### Tuning the band gap of Si2CN4 (Aea2) by biaxial strain in the (001) plane

For Si2CN4 (Aea2) I looked for the biaxial strain in the (001) plane that gives a band gap of 3.617 eV, accepting a deviation of up to 0.020 eV. The calculations were done with GFN1-xTB in tblite. I can run the calculation at 0, +1.2, +2.4 and +3.6 % and at no other setting.

A first calculation at +1.2 % yields 3.754 eV.
Too high. A single run gives no direction, so I added a run at +2.4 % and got 3.659 eV.
The direction was right, but the step was too short. The next run is at +3.6 %, with 3.563 eV.
I found no setting that works. +2.4 % and +3.6 % are adjacent settings whose results bracket 3.617 eV, yet both miss it by more than the tolerance. The nearer one is +2.4 %, at 3.659 eV. Linear interpolation puts the target at roughly +2.9 %.